Let us ask at what biaxial strain in the (001) plane the density of Ga2TeS2 (I4_1md) equals 4.480 g/cm³, allowing a tolerance of 0.010 g/cm³. The answer comes from calculations with PBEsol, made in GPAW. Calculations are available only at the following settings: -3.6, -2.4, -1.2 and 0 %.

The first run, at 0 %, gives 4.323 g/cm³. It helps here to recall that stretching a crystal usually lowers its density. The value obtained so far is too low, so the next run uses -1.2 %, on the side this indicates, and yields 4.400 g/cm³. By a linear estimate from the two latest runs the target lies at about -2.4 %, so the next run is made at -2.4 %, the nearest setting available. It gives 4.480 g/cm³. This lies within the tolerance of the target, so the search ends after three runs.